We look for the biaxial strain in the (0001) plane that brings the effective hole mass of SnS2 (CdI2 type) to 0.84 mₑ, with a tolerance of 0.02 mₑ. Each run uses PBE+D3(BJ) in Quantum ESPRESSO 7.5. Only the settings -1.5, -1, -0.5 and 0 % are available for runs.

The search begins at 0 %, which gives 0.67 mₑ.

The first value is too low, and the setting behind it already lies at the edge of the range. The remaining candidates all lie on one side, and -0.5 % comes next. It yields 0.77 mₑ.

Drawing a straight line through the last two results puts the target near -0.85 %. The run at -1 %, the nearest setting, gives 0.84 mₑ.

The value is within the tolerance, and the search ends after three runs.

For reference, the table below repeats each run from this section in the order in which it was performed.

```
strain (%)  hole mass (mₑ)
0                     0.67
-0.5                  0.77
-1                    0.84
```